### Screening crystals of three elements for a set maximum zone-centre phonon frequency without LO shift

This search runs through 8 crystals of three elements, one SevenNet-l3i5 calculation in SevenNet 0.13.0 at a time, until a maximum zone-centre phonon frequency without LO shift of 84 cm⁻¹, within 20 cm⁻¹, turns up. Each candidate's mean nearest-neighbour distance comes from earlier calculations and appears in the table below.

```
candidate          mean nearest-neighbour distance (Å)
InAuSe (P4/mmm)                                   2.84
Ca3Zr2O7 (I4/mmm)                                 2.17
Hf4SO7 (P1)                                       2.10
CsBrF6 (R-3)                                      2.07
Y2Si2S7 (C2/m)                                    2.24
Mg4GeC (P4/mmm)                                   2.50
CoPdSi2 (Pmc2_1)                                  2.33
Hg6Sb3As (R-3m)                                   2.88
```

Earlier data on crystals of three elements suggest that the mean nearest-neighbour distance and the maximum zone-centre phonon frequency without LO shift move apart: a larger mean nearest-neighbour distance mostly comes with a lower maximum zone-centre phonon frequency without LO shift. The choice of candidates follows this. For InAuSe, the first candidate, the calculation returns 119 cm⁻¹. To bring the value down, we try Hg6Sb3As, with a mean nearest-neighbour distance of 2.88 Å, which is larger. It returns 91 cm⁻¹. The result meets the target of 84 cm⁻¹, so this crystal is the answer.